Calculations with PBE in GPAW are used to find at which strain along [100] under uniaxial stress the volume per atom of Na5AgF6 (P2/m) equals 13.548 Å³, within 0.007 Å³. Calculations are available only at 0, +0.8, +1.6 and +2.4 %.

At 0 %, the first calculation gives 13.499 Å³. The value found up to this point is too low. Stretching a crystal usually gives it more volume, so the search moves to +1.6 %, where the result is 13.590 Å³. The last two runs, joined by a straight line, point to about +0.86 %. The nearest setting on offer is +0.8 %. It gives 13.544 Å³. The result is within the tolerance, and with that the search is complete after three runs.